At which biaxial strain in the (0001) plane does the density of states near the Fermi level of TiCrSiN (R3m) come to 0.925 states/eV per atom, within 0.003 states/eV per atom? This is determined with PBEsol in GPAW. Calculations are available for -2, -1, 0, +1 and +2 % only.

At 0 %, the first run yields 0.933 states/eV per atom. The value exceeds the target, but the direction of change cannot be told from a single run. A further run at +1 % gives 0.916 states/eV per atom. The target of 0.925 states/eV per atom falls between the results for 0 % and +1 %, which are adjacent settings, yet neither result is within the tolerance. 0 % comes closest, at 0.933 states/eV per atom. A straight line between the two results gives about +0.5 %.